# Which share of Ge replaced by Si gives AlMoGe (P3_212) the mean nearest-neighbour distance we want?

At which share of Ge replaced by Si does the mean nearest-neighbour distance of AlMoGe (P3_212) reach 2.5922 Å, to within 0.0020 Å? Calculations with PBE in CP2K 2026.2 can answer that. The search is confined to 0, 33.3, 66.7 and 100 %, as these are the only settings at which runs can be made.

The first run, at 33.3 %, gives 2.6072 Å.

That is too high, and one run does not show which way to go, so a second run is made at 100 %. It gives 2.5886 Å.

Since 33.3 % and 100 % bracket the target, 66.7 %, which lies between them, comes next. The result is 2.5933 Å.

That is within the tolerance, so the search ends after three runs.